Suppose we need the density of Fe5Co3Ni2 (Cmmm) to be 8.508 g/cm³, to within 0.006 g/cm³. At which biaxial strain in the (001) plane does that happen? Calculations with SevenNet-l3i5 in SevenNet can tell us. Keep in mind that runs can only be done at the following settings: -1, 0, +1 and +2 %.

At 0 %, the first run comes out at 8.453 g/cm³.
So far the value is too low. Since stretching a crystal usually lowers its density, the next setting should lie on the side this points to, so we try −1 %. It gives 8.509 g/cm³.
That is within the tolerance of the target, so the search is finished.
An interpolation between the runs suggests that exactly 8.508 g/cm³ lies at about −0.98 %.